A search was made among 12 lead-doped crystals for a maximum gap near the Fermi level of 1.5 eV, within 0.1 eV, with each candidate calculated in turn using rev-vdW-DF2 in VASP. For each candidate, the distance to the site's neighbours obtained in earlier calculations is listed in the table that follows.

```
candidate	crystal structure	defect	mean distance to neighbours (Å)
GeBiSbSe4	R3m	Pb-doped, cell of 28 atoms	3.01
GeBi2Te4	R-3m	Pb-doped, cell of 28 atoms	3.21
BaSnF4	P4/nmm	Pb-doped, cell of 24 atoms	2.34
BiIO	P4/nmm	Pb-doped, cell of 24 atoms	2.53
BiSI	Pnma	Pb-doped, cell of 24 atoms	2.86
ScAlSe3	P3m1	Pb-doped, cell of 35 atoms	2.87
GeBi2Sb2Te7	P3m1	Pb-doped, cell of 36 atoms	3.21
GeSb2Te2S2	R3m	Pb-doped, cell of 28 atoms	3.05
Bi2BrClO2	P4mm	Pb-doped, cell of 24 atoms	2.41
Sb2S3	C2/m	Pb-doped, cell of 30 atoms	2.77
GeSb2S4	R3m	Pb-doped, cell of 28 atoms	2.90
GeSb2Te4	R3m	Pb-doped, cell of 28 atoms	3.19
```

The choice of candidates was guided by earlier results for lead-doped crystals, in which the maximum gap near the Fermi level was mostly smaller where the distance to the site's neighbours was larger.

The search began with Pb-doped GeBi2Te4, which gave a maximum gap near the Fermi level of 0.5 eV.

The value lay below the target, so the search moved to a smaller distance to the site's neighbours. For Pb-doped ScAlSe3, with 2.87 Å, the calculation gave 1.5 eV.

The crystal was therefore the one sought, and the search concluded.